# A search among crystals of space group I4mm for a given minimum optical phonon frequency

The goal was to identify which of 13 crystals of space group I4mm has a minimum optical phonon frequency of 42 cm⁻¹ to within 4 cm⁻¹. For this purpose, the minimum optical phonon frequency was calculated with SevenNet-l3i5 in SevenNet 0.13.0, one candidate after another.

Earlier calculations provide the bulk modulus for each candidate, and these values are collected in the following table.

```
candidate    bulk modulus (GPa)
TaWGe                     236.9
Ti2NbCN2                  264.7
Sr3NbAlO7                 108.4
CoNiMoSi6                 171.3
BaFe2AsP                   74.4
NaLaTiO4                  135.2
TiWGe                     200.1
Al4CoNiAg2                138.2
ZnSn2PbO4                  36.2
Zr4Ti4CdAg3               104.0
Al3NiRu                   143.2
ZrHfTiN3                  250.9
ZrHfNbN3                  270.0
```

Among crystals of space group I4mm, earlier results indicate that a higher bulk modulus is mostly accompanied by a higher minimum optical phonon frequency. This relation was used to select the next candidate.

The initial calculation, for NaLaTiO4, gives 63 cm⁻¹. This is above the target, so we turned to a crystal with a lower bulk modulus, namely Zr4Ti4CdAg3 (104.0 GPa), which gives 40 cm⁻¹. Its value matches the target of 42 cm⁻¹ within the tolerance, so this is the crystal that was sought.